Question: at which strain along [1-100] under uniaxial stress does the volume per atom of MnSnO3 (R-3) come to 12.624 Å³, within 0.004 Å³? I answer it with PET-OMat-S calculations in UPET. My choice is limited to -0.75, 0, +0.75 and +1.5 %.

I begin with 0 % and get 12.596 Å³. So far the result is too low. I know that stretching a crystal usually gives it more volume. That points to +0.75 %, and there I got 12.624 Å³. That meets the target of 12.624 Å³, and I end the search.